The question is at which pressure the band gap of AlBN2 (P-6m2) reaches 2.02 eV, within 0.02 eV. I answered it with calculations using LDA (VWN) in FLEUR. Before these runs, all structures were relaxed with rVV10. As for the grid, it covers 0, 2, 4 and 6 GPa and nothing in between, since no other settings could be run.

I began at 0 GPa and got 2.32 eV. With the first run at the end of the range already too high, the search could only move one way. Running 2 GPa gave 2.15 eV. A straight line through the last two runs reaches the target at about 3.5 GPa. The nearest available setting is 4 GPa, which gives 2.02 eV. At 4 GPa, with 2.02 eV, the target of 2.02 eV is met. In total it took three runs.